## Setting the onset of strong absorption of Ca3SnO (Pm-3m) by share of Sn replaced by Si

Calculations with r2SCAN (shifted to the HSE06 gap) in VASP were run to find the share of Sn replaced by Si that brings the onset of strong absorption of Ca3SnO (Pm-3m) to 0.72 eV, within 0.01 eV. Only the following settings are available for the runs: 0, 25, 50, 75 and 100 %.

A first run at 25 % results in 0.65 eV. Since the value is too low and the direction is not yet known, a second run follows at 0 %, giving 0.63 eV. As the last step led away from the target, 75 % is tried next, giving 0.69 eV. At 100 %, beyond the last setting in the same direction, the result is 0.72 eV. That is close enough to 0.72 eV, so the search stops after four runs.

In the table that follows, each run is given in the order in which it was performed.

```json
[
  {"share replaced (%)": 25, "onset of absorption above 10 per μm (eV)": 0.65},
  {"share replaced (%)": 0, "onset of absorption above 10 per μm (eV)": 0.63},
  {"share replaced (%)": 75, "onset of absorption above 10 per μm (eV)": 0.69},
  {"share replaced (%)": 100, "onset of absorption above 10 per μm (eV)": 0.72}
]
```